# Selection among crystals that contain lead by elastic constant C11

The aim is to identify, among 14 crystals that contain lead, a crystal whose elastic constant C11 is 117.31 GPa within 9.00 GPa. Candidates are calculated sequentially with PBE, using VASP. The candidates and their formation energy, known from earlier calculations, are as follows.

```
candidate,formation energy (eV/atom)
TiAl2PbO6 (P4/mmm),-2.19
KPb2 (cubic Laves),-0.16
Fe2SnPbO6 (R3),-1.27
Ti2SnPbO6 (R-3),-2.16
Cs2GePbI6 (P4/mmm),-1.02
MgPb3 (P-6m2),-0.01
YPbPTe (P4/mmm),-0.75
Hg2PbP2 (P-4m2),0.32
La2SnPbO6 (R-3),-2.39
Li2PbPN (P4/mmm),0.00
Li2PbTeO6 (R3),-1.33
Sr2TiPbO6 (Fm-3m),-2.37
TiPbSeO2 (P4/mmm),-1.60
Ba2TiPbO6 (Fm-3m),-2.38
```

The selection relies on a trend seen in earlier results for crystals that contain lead: a higher formation energy mostly accompanies a lower elastic constant C11.

1. For the first candidate, TiAl2PbO6, the elastic constant C11 comes out as 314.06 GPa.
2. Since the value exceeds the target, the search moves to a higher formation energy and takes MgPb3 (−0.01 eV/atom). Its result is 53.89 GPa.
3. The last two results, taken on a straight line, reach the target at a formation energy of approximately −0.54 eV/atom. The candidate closest to this value is YPbPTe (−0.75 eV/atom), for which the result is 112.11 GPa.

The result agrees with the target of 117.31 GPa within the tolerance, and this crystal is therefore the one that was sought.